**Screening crystals that contain selenium for a target effective hole mass**

Among 9 crystals that contain selenium, which one has an effective hole mass of 1.07 mₑ? The tolerance is 0.04 mₑ. Candidates are calculated one after another with RPBE in GPAW. Before these calculations, all structures had been relaxed with PBE. For each candidate, the band gap is already available from earlier calculations. These values are collected in the following table.

| candidate | structure | band gap (eV) |
|---|---|---|
| GaSbSe3 | Cc | 1.169 |
| CsGaTeSe | Fmmm | 1.378 |
| Ge8Sn4Te8Se3S | P3m1 | 0.560 |
| BiSbSe3 | Cc | 0.742 |
| SiSe2 | I-42d | 2.557 |
| CsInTeSe | Fmmm | 1.558 |
| Li2TaNbSe6 | R3 | 0.642 |
| WSe3 | P4/ncc | 0.655 |
| Ge8Sn4Te8SeS3 | P3m1 | 0.579 |

Among crystals that contain selenium, a larger band gap mostly goes with a larger effective hole mass. The search uses this rule to choose the next candidate.

First, Ge8Sn4Te8Se3S is calculated. The result is 0.13 mₑ.

The result falls short of the target. So we choose CsInTeSe, whose band gap is larger at 1.558 eV. Its result is 0.62 mₑ.

The target is estimated at a band gap of about 2.475 eV by a straight line through the last two points, and SiSe2, with 2.557 eV, is the closest remaining choice. It gives 1.09 mₑ.

The tolerance is met by this crystal. The search took three runs in total.